We now seek, among 11 crystals of space group P4/nmm, a crystal with a Young's modulus of 37 GPa, allowing 9 GPa. The Young's modulus is obtained with SevenNet-0 in SevenNet 0.13.0 for one candidate after another.

We begin from the formation energy of the candidates, available from earlier calculations and listed below.

<table>
<tr><th>candidate</th><th>formation energy (eV/atom)</th></tr>
<tr><td>ThCo2Ge2</td><td>−0.646</td></tr>
<tr><td>ZrNbN2</td><td>−1.348</td></tr>
<tr><td>PrAl2Ag2</td><td>−0.355</td></tr>
<tr><td>CoNiPt</td><td>0.041</td></tr>
<tr><td>YScN2</td><td>−1.797</td></tr>
<tr><td>InAuBi</td><td>−0.143</td></tr>
<tr><td>InAuSn</td><td>−0.215</td></tr>
<tr><td>LaMnAs</td><td>−0.729</td></tr>
<tr><td>ZrHfN2</td><td>−1.750</td></tr>
<tr><td>ThSbTe</td><td>−1.074</td></tr>
<tr><td>MnAlSi</td><td>−0.376</td></tr>
</table>

The choice is guided by what earlier results show for crystals of space group P4/nmm: a higher formation energy usually comes with a lower Young's modulus. We begin with MnAlSi and obtain 64 GPa. This is too high, so the next candidate should have a higher formation energy: InAuSn, with a formation energy of −0.215 eV/atom. It gives 16 GPa. A straight line through the last two points meets the target at a formation energy of about −0.285 eV/atom. The nearest candidate left, PrAl2Ag2 with −0.355 eV/atom, gives 40 GPa. The result meets the target of 37 GPa within the tolerance, and this crystal is the one sought.